At which pressure does the density of Te3SeO12 (P4/m) come to 5.64 g/cm³, within 0.02 g/cm³? This is found out here by a series of calculations with PBEsol, carried out in the unnamed plane-wave code. Runs are restricted to a fixed set of settings, namely 0, 2.5, 5 and 10 GPa.

The search is started at 10 GPa, where 5.80 g/cm³ is obtained. A value that is too high has been obtained. As pressure raises the density, the next run is made at 2.5 GPa. This run yields 5.55 g/cm³. By a linear estimate through the last two points, about 5.2 GPa would be needed. The run is therefore made at 5 GPa, the nearest available setting, and gives 5.64 g/cm³. The required accuracy has been reached, and the search is finished with three runs.